## Finding the right pressure for a target volume per atom of Zn2Al3InO8 (R-3m)

We want to find the pressure at which Zn2Al3InO8 (R-3m) has a volume per atom of 9.666 Å³, to within 0.030 Å³. The calculations use r2SCAN in VASP 6.6.1. In this set of calculations, runs are possible at 0, 4, 8 and 12 GPa and nowhere in between.

At 0 GPa, the first result is 10.243 Å³.

So far the result is too high. We know that pressure lowers the volume per atom. That points us to 4 GPa, and this run gives 10.037 Å³.

Going by a straight line through the two latest runs, the target sits at about 11.2 GPa. We run at 12 GPa and obtain 9.683 Å³.

This lands close enough to 9.666 Å³, and we stop.